Finding the biaxial strain in the (0001) plane that gives Sc2AlIn2N5 (R3m) the wanted volume per atom

The aim is to locate the biaxial strain in the (0001) plane for which Sc2AlIn2N5 (R3m) has a volume per atom of 10.96 Å³, accurate to 0.03 Å³, and VASP calculations at the PBEsol level serve this purpose. Only the settings -1.2, 0, +1.2 and +2.4 % are accessible to the calculations, which restricts the comparison to these points.

The opening run is made at +2.4 % and returns 11.58 Å³.

The result so far was too high, and since stretching a crystal usually gives it more volume, the next run used 0 %, which gave 11.17 Å³.

A straight line through the last two runs reaches the target at about −1.2 %, and the nearest available setting, −1.2 %, gives 10.97 Å³.

As this result falls within the tolerance around the target of 10.96 Å³, the search stopped at this point.